We searched 13 crystals of space group C2/m for one with a band gap of 3.9 eV, to within 0.2 eV. Candidates were calculated one after the other with HSE06 in VASP. Before these calculations, the structures were relaxed with a different method, PBEsol. The mean atomic mass of every candidate is known in advance and is listed below.

```
candidate,mean atomic mass (u)
YSc4InN6,38.97
ScInN2,46.95
Nb2Se5,82.95
Bi4PIO4,105.78
Cs4NiPdAs4,99.64
ScBiN2,70.49
Na3ScIn2S6,44.66
Ge2OF5,32.03
Ag3BiSe4,106.06
TiMoN2O2,33.97
Sc4GaInN6,37.37
AgInTe2,119.47
TaZn2N3,58.96
```

Among crystals of space group C2/m, a higher mean atomic mass mostly goes with a smaller band gap, according to earlier results. This guides which candidate to try next. Starting with AgInTe2, we obtain a band gap of 0.0 eV. This is below the target, so we turned to Sc4GaInN6, whose mean atomic mass of 37.37 u is lower. Its result is 2.2 eV. The result falls short of the target, which points to a crystal with a lower mean atomic mass. For Ge2OF5, with 32.03 u, the value is 4.6 eV. This is too high, so the next candidate should have a higher mean atomic mass. We chose TiMoN2O2, with a mean atomic mass of 33.97 u, which gives 2.6 eV. We ended the search at this point. Both the values obtained so far and the rule used to pick candidates indicate that the wanted crystal should have a mean atomic mass between 32.03 u and 33.97 u. No candidate left untried lies in this window. The nearest value came from Ge2OF5 (4.6 eV).